# A target minimum direct gap among crystals of space group C2/c

This entry looks for a minimum direct gap of 1.522 eV, to within 0.100 eV, among 8 crystals of space group C2/c, calculating one candidate at a time with PBE in GPAW 26.7.0. Relaxation of the structures was done separately, with r2SCAN, ahead of these runs.

Candidates and their known mean atomic mass:

| candidate | mean atomic mass (u) |
|---|---|
| Cd2P3I | 74.1 |
| MgZnSi2O6 | 24.2 |
| LuTaO4 | 70.0 |
| VAg3O4 | 54.8 |
| MgZnGe2O6 | 33.1 |
| Al2SiO5 | 20.3 |
| MgTi2ZnO6 | 28.1 |
| CaC2 | 21.4 |

Earlier results for crystals of space group C2/c show that those with a higher mean atomic mass mostly have a smaller minimum direct gap. This guides the choice among the candidates.

1. A first calculation on MgZnSi2O6 returns 4.327 eV.
2. The result lies above the target, so the search moves to a higher mean atomic mass. LuTaO4, at 70.0 u, gives 4.204 eV.
3. Above target, so the next pick is Cd2P3I, whose mean atomic mass, 74.1 u, is higher. Result: 1.523 eV.

Close enough to 1.522 eV. This crystal is the one, found after three runs.